This brief records a search for the pressure that brings the lattice parameter b of NiRuGe2 (Pmn2_1) to 5.5948 Å, to within 0.0030 Å, using PBEsol as implemented in VASP. Calculations are available only at the following settings: 0, 5, 10 and 15 GPa.

The run at 15 GPa returns 5.5252 Å.

At this stage the result is too low. It is known that pressure usually shortens the lattice parameters. The search therefore moves to 5 GPa, where the value is 5.5661 Å.

From the last two runs, a linear estimate puts the target at approximately −2.0 GPa. The nearest setting that can be used is 0 GPa, which gives 5.5943 Å.

This lies within the tolerance, and the search ends here.